# Screening crystals of space group P-6m2 for a prescribed mean nearest-neighbour distance

Among 12 crystals of space group P-6m2, we look for one with a mean nearest-neighbour distance of 2.799 Å within 0.020 Å. The mean nearest-neighbour distance is calculated for one candidate at a time with MACE-MPA-0 in MACE 0.3.16. For all candidates, the mean atomic mass is known in advance, as listed below.

```
candidate  mean atomic mass (u)
TiAl6Co                    33.6
SiGeO4                     27.5
Hf6AlSiC4                  97.8
Co6NiPt                    75.9
Al2Ga2Ni7                  54.9
TaNb2MoP4                  73.3
Pd4PtGe                   115.6
Ta3CN2                     97.1
InCuSn2                   103.9
Sc3AlN4                    27.2
Cr2WP3                     63.5
NbCrN2                     43.2
```

For crystals of space group P-6m2, earlier results link the mean atomic mass to the mean nearest-neighbour distance. Those with a higher mean atomic mass mostly have a larger mean nearest-neighbour distance. The search makes use of this trend.

The first candidate is SiGeO4, with a mean nearest-neighbour distance of 1.645 Å. Too low a result calls for a higher mean atomic mass. The candidate InCuSn2, at 103.9 u, gives 2.787 Å. The crystal therefore meets the target. No further candidates were examined.